This search looks for the thickness of a film with (100) faces that gives SnO2 (rutile) a band gap of 1.78 eV ± 0.02 eV. The runs are made with PBEsol in Quantum ESPRESSO 7.5. The available settings are limited to 4.8, 7.2, 9.5 and 11.9 Å.

The search begins at 9.5 Å, which gives 1.53 eV.

This is below the target. To learn which way to go, a second run is made at 4.8 Å. It gives 1.79 eV. The result is close enough to the target. No further runs are needed.